This search looks for the strain along [010] under uniaxial stress that gives Zr3HfSe6S2 (Pm) a uniaxial stress of 3.016 GPa, within 0.300 GPa. All runs use PBE+D3(BJ) in VASP 6.6.1. The available settings are -3, -1.5, +1.5 and +3 %. No others can be run.

At -3 %, the first calculation gives -3.505 GPa. Current value: too low. Since more stretching needs more tensile stress, the search moves toward -1.5 %. The run at -1.5 % gives -1.787 GPa. The last two points on a straight line give about +2.7 % for the target. The run goes to +3 %, the nearest option, and gives 3.151 GPa. This is within the tolerance. The search ends here.